This section determines the biaxial strain in the (110) plane at which the minimum optical phonon frequency of SiGe (zinc blende) reaches 449.5 cm⁻¹, within 1.0 cm⁻¹, using Tersoff calculations in LAMMPS. Runs can be carried out at -1.6, -0.8, +0.8 and +1.6 %, and at no other setting.

The first run, at +0.8 %, gives 437.3 cm⁻¹. The value is below the target, but one result cannot show how the setting should change. A second run at −0.8 % gives 449.2 cm⁻¹. The result therefore matches the target of 449.5 cm⁻¹ within the tolerance, and no further runs are needed.